The question here is which of 12 films that contain sodium has an ionisation energy of 3.905 eV, within 0.200 eV, where the ionisation energy is calculated with LDA in SIESTA one candidate at a time. We start from the band gap of each candidate, which earlier calculations provide, as shown in the following table.

| candidate | crystal structure | film | band gap (eV) |
|---|---|---|---|
| Na3Bi(0001) | P6_3/mmc | 9.6 Å | 0.23 |
| Na3Ag2Cl5(001) | – | 14 Å, Ag at the surface | 1.76 |
| NaCl(001) | – | 14 Å, Na at the surface | 5.07 |
| Na2AgCl3(001) | – | 8 Å, Na at the surface | 2.19 |
| NaSnP(11-20) | P6_3mc | 3.8 Å | 0.68 |
| Na2Te(110) | antifluorite | 10.2 Å | 2.26 |
| NaTlF2(11-20) | R-3m | 3.5 Å | 4.18 |
| NaBiF4(11-20) | R-3m | 6.0 Å | 3.56 |
| Na3Li2Cl5(001) | – | 14 Å, Li at the surface | 5.00 |
| Na3P(0001) | P6_3/mmc | 8.8 Å | 0.68 |
| NaAlSeS(11-20) | R3m | 9.0 Å | 1.81 |
| NaH(110) | rock salt | 8.5 Å | 2.48 |

Among films that contain sodium, a larger band gap has mostly gone together with a higher ionisation energy in earlier results. We use this to choose the next candidate.

For Na2Te(110), the first candidate, the calculation yields 4.680 eV. The target lies below this value. The next crystal should have a smaller band gap, and Na3Ag2Cl5(001), at 1.76 eV, is chosen. Its result is 5.989 eV. Contrary to the rule of thumb, Na3Ag2Cl5(001) takes us further from the target, which shows that the band gap alone does not decide the outcome. We carry on from here. Because the result is too high, we choose Na3Bi(0001) next, whose band gap of 0.23 eV is smaller. Its value is 2.638 eV. Because the result is too low, we choose NaSnP(11-20) next, whose band gap of 0.68 eV is larger. Its value is 3.757 eV. This crystal therefore fulfils the search, which ends after four runs.